## Finding the pressure that gives BaMnSb2 (I4/mmm) a target change in volume per atom

The task is to find the pressure that gives BaMnSb2 (I4/mmm) a change in volume per atom of -2.178 %, to within 0.300 %. The runs use WC in SIESTA. Calculations are available only at the following settings: 1, 2, 3 and 4 GPa.

We start at 4 GPa and obtain -7.346 %.

The opening run took the outermost setting and fell short of the target. This leaves a single direction open. Moving to 3 GPa gives -5.750 %.

The last two runs, joined by a straight line, point to about 0.8 GPa. The run at 1 GPa, the nearest setting, gives -2.159 %.

With this value inside the tolerance, no further runs are needed.